Finding the biaxial strain in the (0001) plane that gives LiNbO3 (R3c) a desired strain normal to the plane

For LiNbO3 (R3c), we searched for the biaxial strain in the (0001) plane that brings the strain normal to the plane to -0.33 %, allowing a deviation of 0.08 %, using RPBE as implemented in VASP. Runs are available at -1.5, -0.75, +0.75 and +1.5 % and at no other settings.

The first run, at -0.75 %, gives 0.40 %. The value so far is too high. Since a crystal that is stretched in a plane usually gets thinner across it, the next run moved to +0.75 %, which gave -0.35 %. The result falls within the tolerance, so this setting is the one we keep.